At which strain along [11-20] under uniaxial stress does SiC (R3m) reach a uniaxial stress of 6.663 GPa, within 0.700 GPa? We answer this with PET-OMat-S calculations in UPET. We can run at -1.6, -0.8, +0.8 and +1.6 % only.

The first run, at -0.8 %, gives -3.742 GPa. It is known that more stretching needs more tensile stress. As the current value is too low, the search moves to +1.6 % and obtains 6.856 GPa.

Since this falls within the tolerance, no further run is needed. An interpolation between runs gives about +1.556 % for exactly 6.663 GPa.